Dependence of the mean nearest-neighbour distance of MgZn2Te3 (Imm2) on the biaxial strain in the (001) plane

A search was made for the biaxial strain in the (001) plane at which the mean nearest-neighbour distance of MgZn2Te3 (Imm2) equals 2.6823 Å to within 0.0010 Å, using r2SCAN as implemented in VASP. Only the settings 0, +1, +2 and +3 % can be examined, as the runs are restricted to these values.

At 0 %, the initial run yields 2.6689 Å. Because stretching a crystal usually moves its atoms apart, a result that is too low points to the side of the range where +2 % lies, and the run at that setting gave 2.6816 Å. This is close enough to the target of 2.6823 Å, and the search ended after two runs.